**The biaxial strain in the (0001) plane required for a chosen volume per atom in NaCNO (R3m)**

Our task is to locate the biaxial strain in the (0001) plane that brings the volume per atom of NaCNO (R3m) to 14.153 Å³, within 0.030 Å³, by means of r2SCAN calculations in GPAW. Calculations are available only at the following settings: -1, 0, +1 and +2 %.

Starting at 0 %, we obtain 13.926 Å³.

Because stretching a crystal usually gives it more volume, a result that is too low tells us on which side of the current setting to look. The next run uses +1 % and yields 14.141 Å³. This meets the target: at +1 % the value is 14.141 Å³, which agrees with 14.153 Å³ within the tolerance. In all, two runs were needed.